The question: at which pressure does the lattice parameter c of B2PN (P3m1) reach 4.832 Å, within 0.001 Å? We answer it with r2SCAN calculations in VASP. Only 0, 1.5, 3 and 4.5 GPa can be used as settings.

We start at 0 GPa. The result is 4.857 Å.

So far the value is too high. Physics helps here: pressure usually shortens the lattice parameters. The next run therefore uses 3 GPa and gives 4.840 Å.

A straight line through the last two runs reaches the target at about 4.4 GPa. The nearest available setting is 4.5 GPa. It gives 4.832 Å.

That is close enough to 4.832 Å. We stop here.